Which of 12 crystals that contain zirconium has a band gap of 1.67 eV, within 0.20 eV? To find out, we calculate the band gap for one candidate after another with HSE06 in VASP. These calculations start from structures that had already been relaxed with r2SCAN.

Below, each candidate is shown with its mean atomic mass, known beforehand.

| candidate | structure | mean atomic mass (u) |
|---|---|---|
| ZrHf4Ti3O4 | Cm | 84.40 |
| ZrSe | WC type | 85.10 |
| BaZrSe3 | Pnma | 93.09 |
| ZrTiO4 | C2/m | 33.85 |
| ZrTe | NiAs type | 109.41 |
| ZrO2 | fluorite | 41.07 |
| ZrHfN2 | P-3m1 | 74.43 |
| Zr4Se3S5 | P1 | 63.51 |
| Ba2ZrPbO6 | P4/mmm | 66.91 |
| ZrSi4C5 | P3m1 | 26.36 |
| MgZrS3 | Cm | 42.34 |
| ZrS2 | Pca2_1 | 51.78 |

For crystals that contain zirconium, earlier results suggest that the mean atomic mass and the band gap mostly move in opposite directions, so those with a higher mean atomic mass tend to have a smaller band gap. This guides the choice. A first calculation for ZrTe gives a band gap of 0.00 eV. Because the result is too low, we choose ZrHf4Ti3O4 next, whose mean atomic mass of 84.40 u is lower. Its value is 0.00 eV. Below target. The next choice is Zr4Se3S5, with a lower mean atomic mass of 63.51 u. Its result is 1.33 eV. The linear estimate from the last two results is a mean atomic mass of about 58.17 u, so we take ZrS2, whose mean atomic mass of 51.78 u is nearest among those left. It gives 1.78 eV. This is the crystal we were looking for, so the search ends here, after four runs.